**SiC (P3m1): choosing the shear strain between [0001] and [1-100] to reach a given band gap**

The question here is at which shear strain between [0001] and [1-100] the band gap of SiC (P3m1) reaches 1.65 eV, within 0.01 eV. I answered it with LDA calculations in GPAW. Only a fixed set of settings could be run, namely 0, +1.12, +2.25 and +3.38 %.

I began at +2.25 %, which gave 1.58 eV. As the result was below the target and its direction of change was not yet known, I tried +1.12 % next and obtained 1.64 eV. This falls within the tolerance, and the search was complete.